Take Li3N (P6/mmm). We change its biaxial strain in the (0001) plane until the mean nearest-neighbour distance is 2.012 Å, within 0.001 Å. The calculations are PBEsol, done in Quantum ESPRESSO. The catch is that runs exist for -1, -0.5, 0, +0.5 and +1 % and for nothing in between.

The first run is at 0 %. It gives 2.003 Å.

The value came out too low. What we know is that stretching a crystal usually moves its atoms apart. So +0.5 % is the sensible next step. It gives 2.008 Å.

Draw a straight line through the last two runs. It hits the target at about +0.90 %. The nearest setting we can use is +1 %, and it gives 2.013 Å.

This is close enough to 2.012 Å. We are done, after three runs.